There are 11 crystals of space group Pmm2. We need one with a Young's modulus of 30.9 GPa within 6.0 GPa. Each candidate is run separately with SevenNet-0 in SevenNet 0.13.0.

Mean nearest-neighbour distance for each candidate, known from earlier calculations:

| candidate | mean nearest-neighbour distance (Å) |
|---|---|
| Al2In2SbAs2P | 2.5330 |
| Cu2AgAu | 2.7064 |
| BaSn2PbO6 | 2.2083 |
| AlCu6Sn | 2.5967 |
| CoNi2Pt | 2.5254 |
| MnCo2Ni | 2.4546 |
| Cd2Hg2Te3Se | 2.7993 |
| CaTi2PbO6 | 1.9731 |
| MnFeCo2Pt4 | 2.5859 |
| ZnHg2PbTe4 | 2.8160 |
| KScZr2O6 | 2.1129 |

Earlier results on crystals of space group Pmm2 are used here. In that group, the Young's modulus is mostly lower where the mean nearest-neighbour distance is larger.

Run 1 is MnFeCo2Pt4. The Young's modulus comes out at 122.5 GPa. The result is above target. We move to a larger mean nearest-neighbour distance and pick ZnHg2PbTe4 (2.8160 Å). Result: 20.3 GPa. Linear estimate from the last two results: mean nearest-neighbour distance near 2.7921 Å. Closest remaining candidate: Cd2Hg2Te3Se, at 2.7993 Å. Result: 26.9 GPa. This crystal fits the target 30.9 GPa. The search ends here, after three runs.